# Control of minimum direct gap in NaMgHBr2 (Pmmm) by pressure

Using HSE06@PBE in GPAW 26.7.0, runs at several settings of the pressure are made until the minimum direct gap of NaMgHBr2 (Pmmm) lies within 0.01 eV of 5.20 eV. The geometries were taken from an earlier relaxation with PBEsol. The available settings are limited to 0, 0.5, 1, 1.5 and 2 GPa.

At 0 GPa, the first run yields 5.06 eV. Settings on only one side remain after the first run, at an extreme setting, returned a value that is too low. Running 0.5 GPa next gives 5.11 eV. The last two runs, joined by a straight line, point to about 1.40 GPa. At 1.5 GPa, the nearest available setting, the result is 5.20 eV. The result lies within the tolerance, so the search stops here.